## A screen of crystals of two elements for a given volume per atom

The aim is to find, among 11 crystals of two elements, one with a volume per atom of 9.0 Å³ (tolerance 0.3 Å³). Candidates are calculated one by one using rev-vdW-DF2 in VASP.

For reference, the mean atomic mass of every candidate is given below.

```
candidate  structure  mean atomic mass (u)
ScF3       ReO3 type                  25.5
Al2O3            R-3                  20.4
Ag2O           Pn-3m                  77.2
TiO           P4/mmm                  31.9
GdS        rock salt                  94.7
TaSe2      CdI2 type                 113.0
FeI2       CdI2 type                 103.2
ZrSe3         P2_1/m                  82.0
HgSe          P3_121                 139.8
GeSe            Pnma                  75.8
TiPd       CsCl type                  77.1
```

Earlier results for crystals of two elements show that those with a higher mean atomic mass mostly have a larger volume per atom, and this guided the choice of candidates.

A first calculation for TiO returns 16.2 Å³.

The value is above the target, so Al2O3 is chosen for its lower mean atomic mass of 20.4 u. Its result is 9.1 Å³.

This crystal is therefore the one sought, and the search ends here.